Target: a maximum gap near the Fermi level of 3.20 eV, within 0.09 eV, among 11 selenium-doped crystals. Candidates are run one by one with PBEsol in VASP. The table lists the change in volume per atom of every candidate, taken from earlier calculations.

| candidate | crystal structure | defect | change in volume (%) |
|---|---|---|---|
| Mg3ZnTe2S2 | Cmm2 | Se-doped, cell of 32 atoms | 0.939 |
| NaNO2 | Imm2 | Se-doped, cell of 32 atoms | 2.816 |
| Mg2AsCl | P3m1 | Se-doped, −1.2% biaxial strain in the (0001) plane, cell of 36 atoms | 1.057 |
| KZn2BCl2O3 | R32 | Se-doped, cell of 36 atoms | 1.139 |
| Ga2AsP | R3m | Se-doped, cell of 28 atoms | 1.218 |
| Al2InAsP2 | P3m1 | Se-doped, cell of 24 atoms | 0.938 |
| Ca3SbN | Pm-3m | Se-doped, cell of 35 atoms | −0.822 |
| MgAg6Cl8 | Fm-3m | Se-doped, cell of 30 atoms | 0.000 |
| C | diamond | Se-doped, cell of 54 atoms | 4.334 |
| AlAs | wurtzite | Se-doped, cell of 36 atoms | 0.158 |
| BaLa2PdO5 | P4/mbm | Se-doped, cell of 36 atoms | 3.970 |

Earlier results show a pattern for selenium-doped crystals. Those with a larger change in volume per atom mostly also have a larger maximum gap near the Fermi level, which guides the next pick.

Se-doped Ga2AsP is run first and yields 0.93 eV.

Too low. Next comes Se-doped C, with a larger change in volume per atom of 4.334 %, giving 3.16 eV.

The match to 3.20 eV identifies this crystal as the one sought. Two runs were made in all.